# Crystals of space group Imm2 screened for a target formation energy

There are 10 crystals of space group Imm2 to choose from. The aim is a formation energy of -0.172 eV/atom, within 0.040 eV/atom. Candidates are calculated one after the other with PBEsol in VASP.

We begin with known results. Earlier calculations provide the volume per atom of each candidate, as listed below.

```
candidate     volume per atom (Å³)
TaNbWC3                     10.723
SrEuSi2Ge2                  22.207
In2Sb2Te3Se3                27.410
GaIn4P5                     24.254
SiSnC2O8                    11.505
Ga3BiAsP                    24.428
Hf2AlC                      15.215
TiTaWC3                     10.345
AlIn4AsP4                   24.837
YSc2In2N5                   12.405
```

Earlier results for crystals of space group Imm2 show a pattern. Those with a larger volume per atom mostly have a higher formation energy. This guides the choice of candidates.

1. First, AlIn4AsP4 is calculated. Its formation energy is -0.254 eV/atom.
2. The result lies below the target. We therefore turn to a crystal with a larger volume per atom: In2Sb2Te3Se3, at 27.410 Å³. Its value is -0.179 eV/atom.

The search is complete after two runs. This is the crystal sought.